Searching among crystals that contain indium for a given formation energy

We search 10 crystals that contain indium for a formation energy of -0.3087 eV/atom, within 0.0500 eV/atom, calculating one candidate at a time with LDA in SIESTA.

Earlier calculations provide the mean nearest-neighbour distance for each of the candidates, which we collect in the table below.

```
candidate      structure  mean nearest-neighbour distance (Å)
LiInBiSb7Te14         Pm                                2.978
ScGa2InO6             R3                                1.961
Ga3InTe4            P3m1                                2.601
ScIn2Sb2As         P-6m2                                2.687
LiInAuSn           F-43m                                2.928
In2NiCu             P2/m                                2.577
AlIn3As4              Pm                                2.536
AlIn6As3P4           R3m                                2.522
LiIn2Rh          Heusler                                2.765
Sc2AlGaInN5         Imm2                                2.121
```

Among crystals that contain indium, a larger mean nearest-neighbour distance has mostly gone together with a higher formation energy in earlier results. This trend, which we apply only within crystals that contain indium, guides our choice. For the first candidate, ScIn2Sb2As, the calculation gives -0.2037 eV/atom. The value is too high. A smaller mean nearest-neighbour distance should help, so we take Ga3InTe4, whose mean nearest-neighbour distance is 2.601 Å, and obtain -0.2830 eV/atom. The search is thus finished after two runs, since this crystal is the one we set out to find.